**Finding the strain along [11-20] under uniaxial stress at which Al2GaInO6 (R3) reaches a chosen minimum direct gap**

Suppose we need Al2GaInO6 (R3) with a minimum direct gap of 4.538 eV, within 0.002 eV. Which strain along [11-20] under uniaxial stress achieves this? Calculations with HSE06@PBE in GPAW will tell. Before these calculations, all structures were relaxed with a different method, PBE. Calculations are available only at the following settings: -3, -1.5, 0, +1.5 and +3 %.

The first run, at 0 %, gives 4.507 eV.

One run cannot show whether to increase or decrease the setting, and the value is too low. At -3 % we obtain 4.538 eV. We have reached the target of 4.538 eV within the tolerance, so we stop.